# Selecting from crystals with the rock-salt structure that contain carbon by density

Among 10 crystals with the rock-salt structure that contain carbon, a crystal with a density of 6.46 g/cm³, within 0.40 g/cm³, is sought. Candidates are calculated one after another with SevenNet-0, using SevenNet 0.13.0.

The candidates are listed below together with their mean atomic mass, which is known in advance.

| candidate | mean atomic mass (u) |
|---|---|
| ZrC | 52 |
| TiC | 30 |
| HfC | 95 |
| SiC | 20 |
| MoC | 54 |
| TaC | 96 |
| VC | 31 |
| GeC | 42 |
| WC | 98 |
| NbC | 52 |

In earlier results for crystals with the rock-salt structure that contain carbon, the densities and mean atomic masses mostly rise together: a higher mean atomic mass goes with a higher density. The search draws on this.

1. The first calculation concerns VC. Its density comes out at 5.83 g/cm³.
2. As the value is too low, a candidate with a higher mean atomic mass is selected, namely GeC, with 42 u. Its result is 6.74 g/cm³.

With this result inside the tolerance, the search identifies this crystal as the one sought.